# The biaxial strain in the (001) plane at which Ni4Si3Ge (Pm) reaches the wanted strain normal to the plane

I looked for the biaxial strain in the (001) plane at which Ni4Si3Ge (Pm) has a strain normal to the plane of -1.215 %, within 0.300 %. The runs used PBEsol in VASP. We can only run it at -2.4, -1.2, +1.2 and +2.4 %.

I began with a run at -1.2 %. It came out at 1.373 %.
We are too high at this point. It is known that a crystal that is stretched in a plane usually gets thinner across it. That points to +1.2 %, which gives -1.334 %.
This lies within the tolerance of the target. The search took two runs.